Among 8 crystals of space group R3 that contain oxygen, one is to be found whose minimum direct gap equals 4.89 eV within a tolerance of 0.10 eV. The candidates are calculated one after another, with PBEsol in the unnamed plane-wave code.

The table below lists the formation energy of the candidates, taken from earlier calculations.

| candidate | formation energy (eV/atom) |
|---|---|
| MgZnSn2O6 | -1.87 |
| MgCdGeSnO6 | -1.79 |
| Li4TaNb2BiO12 | -2.31 |
| Y2AlGaO6 | -3.07 |
| Sc2AlInO6 | -2.93 |
| YAlIn2O6 | -2.43 |
| Mg2HfSiO6 | -2.96 |
| ScAl3O6 | -3.19 |

The selection is guided by earlier results for crystals of space group R3 that contain oxygen, in which a higher formation energy mostly accompanies a smaller minimum direct gap.

A first calculation is made for MgZnSn2O6, giving 2.08 eV. Since the result falls short of the target, the next candidate should have a lower formation energy. Sc2AlInO6 is chosen (-2.93 eV/atom), and 3.85 eV is obtained. The value lies below the target. A candidate with a lower formation energy is therefore needed, and ScAl3O6, with -3.19 eV/atom, is calculated, giving 5.26 eV. From a linear estimate based on the last two results, the target should be met at a formation energy near -3.12 eV/atom. The closest candidate left is Y2AlGaO6, with -3.07 eV/atom, for which 4.96 eV is obtained. This crystal meets the target within the tolerance, and no further candidates are examined after four runs.